Calculations with PET-MAD-S 1.6 in UPET determine the pressure at which the density of NiSi2 (fluorite) comes to 5.344 g/cm³, within 0.020 g/cm³. The available settings are limited to 0, 4, 8, 12 and 16 GPa.

The search starts at 8 GPa, which gives 5.145 g/cm³. So far the value was too low. The next setting, 16 GPa, lies on the side indicated by the fact that pressure raises the density. Its result was 5.335 g/cm³. This lies within the tolerance of the target, so the search ends.